Setting the in-plane stress of Si2Ge3Sn (C222) by means of biaxial strain in the (001) plane

The in-plane stress of Si2Ge3Sn (C222) depends on the biaxial strain in the (001) plane. The aim is a value of 1.15 GPa, within 0.20 GPa. The runs use PET-OMat-S in UPET. Calculations are available only at -2, -1, +1 and +2 %.

At +2 %, the first run gives 1.99 GPa. A result that is too high calls for a change of setting. The change is chosen because more stretching needs more tensile stress. −1 % is taken next. It yields −1.15 GPa. The last two runs define a straight line. It meets the target at about +1.2 %. The next run is at +1 %, the nearest available setting, and gives 1.02 GPa. This is within the tolerance. The search ends here.